**Target elastic constant C44 search across crystals of space group P3m1 that contain oxygen**

This search covers 11 crystals of space group P3m1 that contain oxygen. The aim is an elastic constant C44 of 21 GPa, within 2 GPa, calculated with SevenNet-0 in SevenNet, one crystal after another.

Earlier calculations supply the formation energy of the candidates. They appear in the following table.

| candidate | formation energy (eV/atom) |
|---|---|
| GaCuO2 | -1.077 |
| La2LuYO6 | -3.481 |
| Zn5HgO6 | -1.232 |
| MgZn2Cd3O6 | -1.412 |
| ZrHfSnO6 | -2.753 |
| YAlO3 | -3.023 |
| GdLuO3 | -3.545 |
| LaGdO3 | -3.458 |
| Zn5CuO6 | -1.291 |
| LaLuO3 | -3.507 |
| Mg4GeSnO8 | -2.210 |

Within crystals of space group P3m1 that contain oxygen, earlier results show that a higher formation energy mostly means a lower elastic constant C44. The search relies on this rule for these crystals only.

First candidate: LaLuO3. Its elastic constant C44 comes out at 54 GPa. We need a lower value and turn to ZrHfSnO6, with a higher formation energy of -2.753 eV/atom. It returns 141 GPa. ZrHfSnO6 goes the wrong way despite its formation energy. The formation energy alone does not decide the outcome, and the search goes on. We need a lower value and turn to GaCuO2, with a higher formation energy of -1.077 eV/atom. It returns 13 GPa. The linear estimate from the last two results points to a formation energy near -1.182 eV/atom. The closest remaining candidate is Zn5HgO6, at -1.232 eV/atom. Result: 22 GPa. This is the crystal we want, and the search ends.